Search over biaxial strain in the (11-20) plane for WO3 (P6/mmm). Target in-plane stress: -12.20 GPa within 1.00 GPa. Each run is a PET-MAD-S 1.6 calculation in UPET. The available settings are -2.4, -1.2, +1.2 and +2.4 %. No others can be run.

Starting point: -1.2 %. Result: -5.80 GPa. The value so far is too high. It is known that more stretching needs more tensile stress. So the next setting is -2.4 %. It gives -12.52 GPa. This lies within the tolerance. The search ends.